This section determines the number of layers for which GaSe (P6_3/mmc) has a minimum direct gap of 3.0 eV, with a tolerance of 0.1 eV. The calculations were done with GPAW 26.7.0 at the PBE0@PBE level. The input structures were relaxed with PBE+D3(BJ) prior to this work. Calculations are available only at the following settings: 1, 2, 3 and 4 layers.

Run 1 at 3 layers gives 2.7 eV. This is below the target. Since one run does not show which direction to take, a second run is made at 2 layers. It gives 3.0 eV. This meets the target of 3.0 eV within the tolerance, and the search stops here.